Calculations with PBE in CP2K 2026.2 are used to find the share of Na replaced by Zn at which the maximum gap near the Fermi level of Na2Li2TeSe (R3m) comes to 1.264 eV, within 0.100 eV. The structures themselves come from an earlier relaxation with PBEsol. The available runs cover 0, 7.14, 12.5 and 25 % and nothing in between.

The first run, at 7.14 %, gives 2.067 eV. The value is above the target. One point gives no direction, so we try 25 % next and get 1.022 eV.

The target lies between the results at 7.14 % and 25 %, so the next run goes to 12.5 %, between the two. It gives 1.534 eV. The search ends without a match. The target, 1.264 eV, falls between the results for 12.5 % and 25 %, two adjacent settings, yet both miss it by more than the tolerance. The nearest result is 1.022 eV, from 25 %. Drawing a straight line between the two results puts the target at roughly 19.1 %.

For reference, the runs appear below in the sequence in which they were made.

| share replaced (%) | max. gap near the Fermi level (eV) |
|---|---|
| 7.14 | 2.067 |
| 25 | 1.022 |
| 12.5 | 1.534 |